### The biaxial strain in the (001) plane at which MnCoNi6 (P4/mmm) reaches a given strain normal to the plane

To find the biaxial strain in the (001) plane at which MnCoNi6 (P4/mmm) has a strain normal to the plane of -0.80 % (within 0.20 %), calculations were run with PET-OMat-S using UPET. Within this data set, results can only be looked up at -1.6, -0.8, +0.8 and +1.6 %.

The first run, at -0.8 %, gives 0.90 %.
So far the value is too high. It is known that a crystal that is stretched in a plane usually gets thinner across it. This points to +1.6 % as the next setting, and the run there gives -1.91 %.
Drawing a straight line through the last two results puts the target near +0.65 %. The closest setting that can be used is +0.8 %, and it gives -0.93 %.
This meets the target of -0.80 % within the tolerance. The search took three runs in total.